### Crystals that contain silicon and the search for a wanted band gap

Which of 12 crystals that contain silicon has a band gap of 0.91 eV, within 0.07 eV? We calculate the band gap with HSEsol in VASP, one candidate at a time. The geometries rest on PBEsol, with which we relax each crystal before the calculations reported here. Each candidate comes with a known mean atomic mass, listed here.

```
candidate          mean atomic mass (u)
Si3Ge4Sn3 (Cm)                     73.1
Si5Ge3 (Amm2)                      44.8
CrSi2 (P6_422)                     36.1
ZnSiAsP (P3m1)                     49.8
SiGeSn2Se8 (Cmm2)                  80.8
Si9Ge2Sn (P31m)                    43.1
Si3Ge (P3m1)                       39.2
SiGe6Sn5 (P3m1)                    88.1
TiSi3C4 (P-4m2)                    22.5
Si5Ge (Imm2)                       35.5
LaNbSi2O8 (I-4m2)                  34.7
MoSi2 (P6_222)                     50.7
```

The choice of the next candidate follows a trend seen in earlier results for crystals that contain silicon: a higher mean atomic mass mostly comes with a smaller band gap. We begin with Si5Ge3, which gives 0.83 eV. Too low a value calls for a lower mean atomic mass. With 43.1 u, Si9Ge2Sn fits, and its calculation yields 0.78 eV. Against the rule of thumb, the result for Si9Ge2Sn moves away from the target. The mean atomic mass is thus only part of the picture, and we go on. Since the result falls short of the target, the next candidate has a lower mean atomic mass. We take Si3Ge (39.2 u) and find 0.89 eV. This is the crystal the search looks for, and the search ends after three runs.